At which pressure does the phonon-limited resistivity at 300 K of ScAs (rock salt) come to 11.1 μΩ cm, within 0.2 μΩ cm? I answered this with calculations using PBEsol in ABINIT. Only 0, 2, 4 and 8 GPa can be used as settings.

I started at 0 GPa, which gives 14.2 μΩ cm. First run: an extreme setting, and the value is too high. There is nothing further out in that direction, so the search moves the other way. 2 GPa gives 13.1 μΩ cm. Drawing a straight line through the two most recent results puts the target at roughly 5.6 GPa. The nearest setting I can use is 4 GPa. It gives 12.3 μΩ cm. A straight line through the last two runs reaches the target at about 7.0 GPa. The nearest available setting is 8 GPa, which gives 11.1 μΩ cm. This is within the tolerance of the target, so I stopped the search here.